Here we search among 11 crystals that contain lead for one with an electronic permittivity of 3.24, within 0.10. Each candidate is calculated in turn with r2SCAN in the unnamed code. Earlier calculations provide the minimum direct gap of every candidate. We collect them in the following table.

```json
[
  {"candidate": "Mg2PbTe2Se", "structure": "Cm", "minimum direct gap (eV)": 1.8},
  {"candidate": "PbZrO3", "structure": "cubic perovskite", "minimum direct gap (eV)": 2.9},
  {"candidate": "ZrGePb2O6", "structure": "Amm2", "minimum direct gap (eV)": 3.1},
  {"candidate": "Sr4SnPbO8", "structure": "C2/m", "minimum direct gap (eV)": 2.7},
  {"candidate": "PbF2", "structure": "fluorite", "minimum direct gap (eV)": 5.1},
  {"candidate": "PbZrO3", "structure": "P4mm", "minimum direct gap (eV)": 3.1},
  {"candidate": "CsRbPb2Br6", "structure": "Pmn2_1", "minimum direct gap (eV)": 3.4},
  {"candidate": "ZrSn2Pb3O9", "structure": "Pmm2", "minimum direct gap (eV)": 2.7},
  {"candidate": "SnPbO3", "structure": "R3m", "minimum direct gap (eV)": 3.0},
  {"candidate": "HfPbO3", "structure": "R3m", "minimum direct gap (eV)": 3.5},
  {"candidate": "TlPbI3", "structure": "Cmcm", "minimum direct gap (eV)": 2.5}
]
```

Among crystals that contain lead, a larger minimum direct gap has mostly gone together with a lower electronic permittivity in earlier results. This helps us decide which candidate to try.

For the first candidate, ZrGePb2O6, the calculation gives 5.29. That is too high, so next comes a crystal with a larger minimum direct gap: HfPbO3, whose minimum direct gap is 3.5 eV. It gives 5.32. With HfPbO3, the result went away from the target, contrary to the rule of thumb. Clearly the minimum direct gap is not the whole story, but we continue. To bring the result down, we choose PbF2, whose minimum direct gap is larger at 5.1 eV. The calculation gives 3.18. This is the crystal we were looking for, and the search ends here.